At which strain along [100] under uniaxial stress does ZrHfTiN3 (Imm2) have a density of 9.21 g/cm³, to within 0.01 g/cm³? Calculations with PET-OMAD-S in UPET are used to answer this. For now, the runs are limited to the settings -1.6, -0.8, 0, +0.8 and +1.6 %.

At +0.8 %, the first result is 9.12 g/cm³.

Our value at this stage is too low, and stretching a crystal usually lowers its density. The next setting is therefore 0 %, with a result of 9.15 g/cm³.

A straight line through the last two runs reaches the target at about -1.60 %. The nearest available setting is -1.6 %, which gives 9.21 g/cm³.

The search is complete after three runs, since the value meets the tolerance.

In the table that follows, each run described so far is listed in the order in which it was made.

| strain (%) | density (g/cm³) |
|---|---|
| 0.8 | 9.12 |
| 0 | 9.15 |
| -1.6 | 9.21 |